## Matching a required density of states near the Fermi level within crystals that contain lanthanum

Candidates: 11 crystals that contain lanthanum. The density of states near the Fermi level of each is calculated in turn with r2SCAN in VASP 6.6.1 until one reaches 0.393 states/eV per atom within 0.030 states/eV per atom.

Mean nearest-neighbour distance for each candidate, from earlier calculations:

| candidate | structure | mean nearest-neighbour distance (Å) |
|---|---|---|
| LaC2 | I4/mmm | 1.740 |
| La2In | P6_3/mmc | 3.364 |
| La2CrNiO6 | Fm-3m | 2.075 |
| La3ScN | Pm-3m | 2.804 |
| LaGa2 | P6/mmm | 2.767 |
| LaTiSeO2 | P4/mmm | 2.286 |
| LaNi2Si | R-3m | 2.509 |
| La2HfTe2N2 | P-6m2 | 2.585 |
| LaTiRuSnO6 | F-43m | 2.113 |
| LaNi2P2 | I4/mmm | 2.453 |
| LaPt | Cmcm | 3.044 |

Among crystals that contain lanthanum, mean nearest-neighbour distance and density of states near the Fermi level mostly rise together in earlier results: a larger mean nearest-neighbour distance goes with a higher density of states near the Fermi level. The search uses this.

Candidate 1: LaGa2. Result: 0.456 states/eV per atom.

The last value is too high. Moving to a smaller mean nearest-neighbour distance, the next candidate is LaNi2Si, with 2.509 Å. It gives 0.612 states/eV per atom.

The value for LaNi2Si is further from the target than before, which the rule of thumb does not predict. Other factors besides the mean nearest-neighbour distance apply, and the search proceeds. To bring the value down, a crystal with a smaller mean nearest-neighbour distance is taken: LaTiSeO2, at 2.286 Å. Its result is 0.374 states/eV per atom.

The target of 0.393 states/eV per atom is met by this crystal, and the search stops here.